## Screening crystals of four elements for a target maximum zone-centre phonon frequency without LO shift

Using PET-MAD-S 1.6 in UPET, I went through 16 crystals of four elements one at a time to find one with a maximum zone-centre phonon frequency without LO shift of 404.99 cm⁻¹, allowing 30.00 cm⁻¹. The table below lists the mean nearest-neighbour distance of each candidate, taken from earlier calculations.

| candidate | structure | mean nearest-neighbour distance (Å) |
|---|---|---|
| HfMoCN | R3m | 2.193 |
| Y3ScAl2N6 | Pmmm | 2.278 |
| Li2ZrWO6 | R3 | 1.943 |
| Ti2NbVN4 | C2/m | 2.085 |
| Ba2LaTaO6 | C2/m | 2.179 |
| BaMoGeO6 | P312 | 1.991 |
| Zn5TeSe2S2 | I4mm | 2.432 |
| Cu2HgPbS4 | I-42m | 2.372 |
| AlGa3Sb2N2 | Cm | 2.123 |
| Al5GaP2N4 | P3m1 | 1.975 |
| Pb6TeSe2S3 | C2/m | 2.934 |
| Sn6TeSe2S3 | P4/mmm | 2.966 |
| CsLaMoO5 | P4/nmm | 2.075 |
| MgZr2PbS6 | Pmm2 | 2.447 |
| Ta2Nb3C2N3 | Amm2 | 2.233 |
| GaIn2As2N | I-4m2 | 2.343 |

In earlier results for crystals of four elements, the maximum zone-centre phonon frequency without LO shift was mostly lower when the mean nearest-neighbour distance was larger, which I used to pick the next candidate.

My first pick was AlGa3Sb2N2, with a result of 647.99 cm⁻¹. That was too high, so I took a crystal with a larger mean nearest-neighbour distance next: MgZr2PbS6, with a mean nearest-neighbour distance of 2.447 Å. It gave 424.29 cm⁻¹. That matched the target of 404.99 cm⁻¹ within the tolerance, which made this crystal the answer.